Goal: a volume per atom of 20.87 Å³ for Ca2Mg2ScHfGe4 (Amm2), within 0.05 Å³, by tuning the biaxial strain in the (001) plane. Calculations: PET-MAD-S 1.6 in UPET. Runs are possible at -1.6, -0.8, 0, +0.8 and +1.6 % and at no other setting.

First setting tried: 0 %. Result: 21.00 Å³. Result is too high. From physics, stretching a crystal usually gives it more volume. Next I ran −0.8 %, and it gave 20.77 Å³. The search ends here. 20.87 Å³ lies between what −0.8 % and 0 % give, and there is nothing available between them. Both results are outside tolerance. Closest: −0.8 %, 20.77 Å³. Linear estimate for the target: about −0.45 %.